This section looks for the biaxial strain in the (001) plane that brings the in-plane stress of In3SbAsP (Pm) to -1.078 GPa within 0.200 GPa. Each run is a PBEsol calculation in VASP. The available settings are -2, -1, +1 and +2 %. Nothing in between can be computed.

The first setting is +2 %, which gives 2.046 GPa. We know that more stretching needs more tensile stress. With the current value too high, that points towards +1 %, and the run there gives 1.057 GPa.

A straight line through the last two runs reaches the target at about -1.2 %. The nearest setting available is -1 %, which gives -1.125 GPa. That is close enough to -1.078 GPa, and the search ends after three runs.